## Screening crystals of three elements by elastic constant C11

The question is which of 9 crystals of three elements has an elastic constant C11 of 196.30 GPa, to within 6.00 GPa. We answer it with PET-OMat-S calculations in UPET 0.3.1, one candidate at a time.

The following table gives the mean nearest-neighbour distance of each candidate as obtained in earlier calculations.

| candidate | mean nearest-neighbour distance (Å) |
|---|---|
| Al4CoRh (R-3m) | 2.452 |
| BaGa3Cu (I4mm) | 2.741 |
| Tl2MoO6 (P-31m) | 2.019 |
| In3Pd3Sn2 (R3m) | 2.815 |
| MnCd3O4 (Pm-3m) | 2.362 |
| NbAl10Mo (R-3) | 2.737 |
| Na4PdPt (R-3m) | 2.954 |
| In2CoNi2 (P3m1) | 2.501 |
| GaInTe3 (P6_3/mmc) | 2.866 |

We rely on earlier results for crystals of three elements, in which a larger mean nearest-neighbour distance mostly accompanies a lower elastic constant C11, to select among the candidates. A first calculation for In3Pd3Sn2 gives 75.37 GPa. To bring the value up, we select MnCd3O4, whose mean nearest-neighbour distance of 2.362 Å is smaller, and obtain 183.87 GPa. Since the result is too low, the next candidate has a smaller mean nearest-neighbour distance. For Tl2MoO6 (2.019 Å), we obtain 236.05 GPa. Search terminated without result. From the results so far and the search rule, the sought crystal should have a mean nearest-neighbour distance between 2.019 Å and 2.362 Å. None of the untried candidates falls in this interval. Closest value obtained: 183.87 GPa, for MnCd3O4.